The target is a longitudinal speed of sound of 5.880 km/s, within 0.100 km/s, among 14 crystals that contain tungsten. Each candidate is calculated separately with PET-MAD-S 1.6 in UPET.

The table lists the mean nearest-neighbour distance of each candidate from earlier calculations.

```
candidate,structure,mean nearest-neighbour distance (Å)
IrW7,Pm-3,2.5727
ZrWO4,Pc,2.0318
WSe3,P4/nmm,2.3356
AlWSe4,C2/m,2.4438
ZrNb3WC5,R3m,2.2307
W2MoN3,Cm,2.1591
ThLaW2B8,Amm2,2.0469
Ta3WC4,R-3m,2.2101
TaNb3W4,Cmmm,2.7508
Nb2WMo,Cmmm,2.7870
V2W2Si5Ge3,Pm,2.5595
WAs2,Cmc2_1,2.4759
W2MoN3,P-62c,2.1791
Hf2NbWO8,P1,2.0519
```

The choice is guided by earlier results for crystals that contain tungsten: where the mean nearest-neighbour distance is larger, values of longitudinal speed of sound are mostly lower.

The first candidate is Nb2WMo, with a longitudinal speed of sound of 4.613 km/s.

The value is too low, so WAs2 is tried next for its smaller mean nearest-neighbour distance of 2.4759 Å. It gives 5.195 km/s.

By a straight line through the last two points, the target lies at a mean nearest-neighbour distance near 2.1097 Å. The closest candidate left, W2MoN3 (Cm) at 2.1591 Å, yields 5.931 km/s.

Being close enough to 5.880 km/s, this crystal ends the search.